Screening crystals that contain zirconium for a target bulk modulus

Which of 11 crystals that contain zirconium has a bulk modulus of 139 GPa, within 5 GPa? We calculate the bulk modulus for one candidate at a time with PET-OMat-S in UPET.

Earlier calculations provide the formation energy for all candidates, as listed here.

```json
[
  {"candidate": "Zr2CrCN2 (P-3m1)", "formation energy (eV/atom)": -1.0512},
  {"candidate": "ZrTiRe4 (P6_3mc)", "formation energy (eV/atom)": -0.2989},
  {"candidate": "Zr2VMn4W (R-3m)", "formation energy (eV/atom)": -0.0913},
  {"candidate": "ZrHfNb4 (F-43m)", "formation energy (eV/atom)": 0.0459},
  {"candidate": "ZrHf2V (Imm2)", "formation energy (eV/atom)": 0.1414},
  {"candidate": "ZrNiGe (half-Heusler)", "formation energy (eV/atom)": -0.7703},
  {"candidate": "ZrMo2 (cubic Laves)", "formation energy (eV/atom)": -0.1339},
  {"candidate": "Zr2VC (P6_3/mmc)", "formation energy (eV/atom)": -0.2229},
  {"candidate": "Zr2Hf2TiN5 (Immm)", "formation energy (eV/atom)": -1.7839},
  {"candidate": "ZrNbC (P2/m)", "formation energy (eV/atom)": -0.5545},
  {"candidate": "ZrCo3P2 (P6/mmm)", "formation energy (eV/atom)": -0.7159}
]
```

In earlier results for crystals that contain zirconium, the formation energy and the bulk modulus mostly move in opposite directions. A higher formation energy points to a lower bulk modulus. This guides the search.

1. We start with ZrCo3P2. It gives 198 GPa.
2. Above the target, so we move to a higher formation energy. Zr2VMn4W has -0.0913 eV/atom and gives 173 GPa.
3. This is too high. So a crystal with a higher formation energy is next: ZrHf2V, with 0.1414 eV/atom. It gives 97 GPa.
4. Linear estimate: a formation energy of about 0.0128 eV/atom. Nearest remaining candidate: ZrHfNb4 (0.0459 eV/atom). Result: 137 GPa.

This crystal meets the target of 139 GPa. The search ends here.